The question is at which share of Sn replaced by Ge the formation energy of Si3Sn3N8 (Pm) reaches -0.7164 eV/atom, within 0.0200 eV/atom. I answered it with PET-OMAD-S calculations in UPET 0.3.1. We can only run at 0, 33.3, 66.7 and 100 %, which means the closest match among those is the best we can report.

First run: 66.7 %, giving -0.5791 eV/atom. The value is above the target, but a single run doesn't show the direction. A second run at 33.3 % gives -0.4952 eV/atom. Wrong direction. Going to the other side, at 100 %, gives -0.7143 eV/atom. That's within the tolerance, so the search is done.